Task: among 10 crystals that contain silver, find one with a minimum direct gap of 0.933 eV, within 0.200 eV. The minimum direct gap is calculated one candidate at a time with HSE03 in VASP 6.6.1. The crystal structures were relaxed beforehand with PBEsol.

Each candidate comes with a known mean atomic mass, as follows:

```
candidate          mean atomic mass (u)
Cs2YAgF6 (Fm-3m)                  57.66
AgSb2 (P2_1/c)                   117.13
Ag6ICl5 (Cmmm)                    79.28
NbAg3S4 (P-43m)                   68.09
InAgO2 (R-3m)                     63.67
Ag2O (Pn-3m)                      77.25
KAgTe (P4/nmm)                    91.52
AlAgO2 (P6_3/mmc)                 41.71
TaNbAg2O6 (R-3)                   58.56
Cs2YAgCl6 (Fm-3m)                 67.53
```

For crystals that contain silver, a higher mean atomic mass has mostly come with a smaller minimum direct gap in earlier results, and the choice uses this. Cs2YAgCl6 comes first, with a minimum direct gap of 5.428 eV. The last result is above the target, so the search moves to a higher mean atomic mass. AgSb2, with 117.13 u, gives 0.859 eV. With this result, the crystal sought is identified.